Find which of 11 crystals of three elements has a formation energy within 0.080 eV/atom of -0.972 eV/atom. Each candidate is calculated in turn, using optB88-vdW in SIESTA. For reference, earlier calculations provide the mean nearest-neighbour distance of every candidate:

| candidate | structure | mean nearest-neighbour distance (Å) |
|---|---|---|
| MnBiTe3 | C2/m | 2.8069 |
| HfTi3Si8 | Amm2 | 2.5322 |
| Al2InN3 | P-3m1 | 2.1258 |
| Nb3W3C5 | Cm | 2.1388 |
| GaBiO3 | cubic perovskite | 2.1191 |
| ZrTi4N5 | I4/m | 2.1077 |
| Zn2SeS | F-43m | 2.3837 |
| PtReSe4 | P2/m | 2.5523 |
| WMoS4 | P-6m2 | 2.4342 |
| HfW3O8 | C2/m | 1.9998 |
| BaCr2As2 | I4/mmm | 2.6895 |

Earlier results for crystals of three elements show that those with a larger mean nearest-neighbour distance mostly have a higher formation energy. This guides the choice.

The first candidate is HfW3O8. Its formation energy comes out at -2.490 eV/atom. The result is too low, so a crystal with a larger mean nearest-neighbour distance comes next: HfTi3Si8, with a mean nearest-neighbour distance of 2.5322 Å. It gives -0.473 eV/atom. The linear estimate for the mean nearest-neighbour distance is about 2.4005 Å. The nearest candidate left is Zn2SeS (2.3837 Å), giving -0.885 eV/atom. Above target, so the next candidate has a smaller mean nearest-neighbour distance. This is Al2InN3, at 2.1258 Å, giving -0.942 eV/atom. That is close enough to the target, so this crystal is the answer.